Which of 12 crystals of space group Pmm2 has a volume per atom of 10.694 Å³, within 0.800 Å³? To find out, I calculated the volume per atom of the candidates one at a time with PBE in VASP 6.6.1.

For all candidates the mean atomic mass was already available, as follows:

| candidate | mean atomic mass (u) |
|---|---|
| Si5Ge2PbC4 | 45.08 |
| La2Ga2SbAsP2 | 84.49 |
| Ga4SbAs2P | 72.68 |
| SiGe | 50.36 |
| GaInAsP | 72.61 |
| CsGaTeSe | 102.30 |
| TiMoN2 | 42.96 |
| NbVN2 | 42.97 |
| Co3Ni3Sn2 | 73.79 |
| NbMoCN | 53.72 |
| HfNbPb2S6 | 87.82 |
| Fe3WMo2Ge2 | 86.07 |

To choose the next candidate, I relied on earlier results for crystals of space group Pmm2: those with a higher mean atomic mass mostly show a larger volume per atom.

The first calculation, for HfNbPb2S6, gave 25.397 Å³.

The result being too high, the next candidate was NbMoCN, which has a lower mean atomic mass (53.72 u). It gave 10.520 Å³.

This is the crystal I was looking for, so the search ends here.